Which of 14 point defects in crystals that contain nitrogen has a change in volume per atom of 12.3 %, within 0.5 %? The change in volume per atom is calculated for one candidate at a time with PET-OMAD-S in UPET.

Earlier calculations provide the distance to the site's neighbours for every candidate. These values are collected below.

```
candidate   crystal structure                      defect  mean distance to neighbours (Å)
NbMo3CN3                 P3m1   O-doped, cell of 32 atoms                            2.252
Zr2Hf5N7                 R-3m                      20% Pb                            3.082
TaNb2N3                  Amm2   W-doped, cell of 30 atoms                            2.179
Hf3TiCN3                  R3m                     8.33% B                            2.230
TiMoN                    Imma   S-doped, cell of 30 atoms                            2.281
WMoN2                    P3m1  Nb-doped, cell of 32 atoms                            2.191
AlGa3In2N6                 Cm  Ge-doped, cell of 36 atoms                            1.901
Zn2SiGeN4                  Pc                    12.5% Al                            1.923
TiMoN2                  P-6m2  Bi-doped, cell of 36 atoms                            2.346
Zr4C3N                   R-3m                      25% Hf                            2.311
Zr8N5                   P-4m2                    6.25% Sn                            2.403
W4MoN5                   Amm2                    12.5% Zr                            2.231
VN                  NiAs type                       25% S                            2.350
Zr2Hf3N5                 Immm                       10% C                            2.247
```

The choice of the next candidate follows a tendency seen in earlier results for point defects in crystals that contain nitrogen, where a larger distance to the site's neighbours mostly goes with a larger change in volume per atom. The search begins with Zn2SiGeN4 with 12.5% Al. Its change in volume per atom is −0.4 %. The result lies below the target. Moving to a larger distance to the site's neighbours, we calculate Zr8N5 with 6.25% Sn (distance to the site's neighbours 2.403 Å) and find 0.9 %. The value falls short of the target, so we turn to a larger distance to the site's neighbours and calculate Zr2Hf5N7 with 20% Pb (3.082 Å), which yields 12.4 %. The search thus ends with this crystal, which meets the target within the tolerance.